# Search among crystals of space group P2/m by maximum zone-centre phonon frequency without LO shift

Sought is the one among 11 crystals of space group P2/m whose maximum zone-centre phonon frequency without LO shift equals 121.3 cm⁻¹ within 20.0 cm⁻¹. Each candidate is calculated in turn with PBE using CP2K 2026.2. Earlier calculations give the following values of mean nearest-neighbour distance for the candidates.

| candidate | mean nearest-neighbour distance (Å) |
|---|---|
| ScTaMo2 | 2.7688 |
| Ti2SiGe | 2.6194 |
| AlInCu2 | 2.6579 |
| LuScF6 | 2.1621 |
| BiVO4 | 1.9630 |
| Al2CuRh | 2.5989 |
| ReMoTe2C2 | 2.2669 |
| Y3Sc2InN6 | 2.3419 |
| Al2CuAg | 2.7077 |
| Ge3C | 2.0420 |
| Pb6Te5Se | 3.2231 |

In earlier results for crystals of space group P2/m, those with a larger mean nearest-neighbour distance were mostly the ones with a lower maximum zone-centre phonon frequency without LO shift. This is used to pick the next candidate.

1. The search begins with Ge3C, which gives 958.6 cm⁻¹.
2. The next candidate, Pb6Te5Se, has a larger mean nearest-neighbour distance (3.2231 Å), as the last result was too high. It gives 116.1 cm⁻¹.

That is close enough to 121.3 cm⁻¹, so the search stops after two runs.